### Searching crystals that contain tin for a chosen minimum direct gap

Which of 14 crystals that contain tin has a minimum direct gap of 4.588 eV, within 0.200 eV? We answer this by calculating the minimum direct gap with GLLB-SC in GPAW, one candidate after the other. All structures were first relaxed with PBEsol and then used as they were.

To guide the choice, here is the mean atomic mass of every candidate, known before the search.

| candidate | structure | mean atomic mass (u) |
|---|---|---|
| ZrSnPb2O6 | Pmm2 | 72.0 |
| CdSnSe2 | R3m | 97.3 |
| WSnO5 | Pm | 54.6 |
| Si2SnO6 | C2/c | 30.1 |
| SnF2 | P4_12_12 | 52.2 |
| Sr2SnO4 | I4/mmm | 51.1 |
| SnO2 | C2/c | 50.2 |
| Si2SnC3 | Cmc2_1 | 35.2 |
| ZrSnS4 | Imma | 56.4 |
| Ge2SnSe3 | Cm | 83.5 |
| Sr2TiSnO6 | I4/m | 43.8 |
| SiGeSn2O8 | Immm | 38.8 |
| Ge2SnTe3 | Cm | 107.8 |
| TiSnPb2O6 | P4mm | 67.7 |

In earlier results for crystals that contain tin, the minimum direct gap has mostly been smaller where the mean atomic mass is higher, so the mean atomic mass serves as a guide for picking candidates.

1. First up is Si2SnO6, with a result of 6.151 eV.
2. Since the value is too high, we pick SnO2, whose mean atomic mass is higher at 50.2 u. The calculation gives 3.401 eV.
3. Fitting a straight line to the last two results places the target at a mean atomic mass of about 41.5 u. Sr2TiSnO6, at 43.8 u, is the closest of those left, and its result is 5.340 eV.

At this point the search has run out of useful candidates. Based on what we have computed and on the rule we followed, the wanted crystal should have its mean atomic mass somewhere between 43.8 u and 50.2 u. None of the remaining candidates does. The closest we came was Sr2TiSnO6, with 5.340 eV.